The aim is to find the strain along [1-100] under uniaxial stress at which GaN (wurtzite) has a uniaxial stress of 6.0 GPa, within 0.6 GPa. Each run is a Tersoff calculation in LAMMPS 22 Jul 2025. No settings other than -2.4, -1.2, +1.2 and +2.4 % can be run.

At -1.2 %, the result is -3.1 GPa. The current value is too low. Since more stretching needs more tensile stress, the next run uses +1.2 %, which gives 3.2 GPa. A straight line through the last two runs reaches the target at about +2.3 %. The nearest available setting is +2.4 %, which gives 6.3 GPa. This matches the target within tolerance. Three runs in total.